The aim is to find the share of Se replaced by Te at which CaSe (rock salt) has a transverse speed of sound of 2.50 km/s to within 0.03 km/s, using PBEsol in Quantum ESPRESSO 7.5. Only 0, 25, 50, 75 and 100 % can be used as settings for the runs.

At 0 % the result is 2.98 km/s. Starting from an extreme setting gave a value above the target. That leaves only the settings on one side, and 50 % comes next, at 2.64 km/s. The last two points, joined by a straight line, meet the target at about 71 %. We used 75 %, the nearest setting, which gives 2.51 km/s. That meets the tolerance, and the search finishes after three runs.